I wanted to find the share of Al replaced by Ti at which AlRu (CsCl type) has a density of states near the Fermi level of 0.61 states/eV per atom, give or take 0.02 states/eV per atom, and used WC in SIESTA to get there. The structures were relaxed beforehand with PBEsol, not with the method used for these values. My runs are limited to 0, 33.3, 66.7 and 100 %, with nothing in between.

My first run was at 0 %, which gives 0.73 states/eV per atom.

With the first run placed at one end of the range of settings and its result too high, all remaining candidates lie on a single side. Among them, 33.3 % comes next, and it gives 0.60 states/eV per atom. With 0.60 states/eV per atom at 33.3 %, the target of 0.61 states/eV per atom is met after two runs.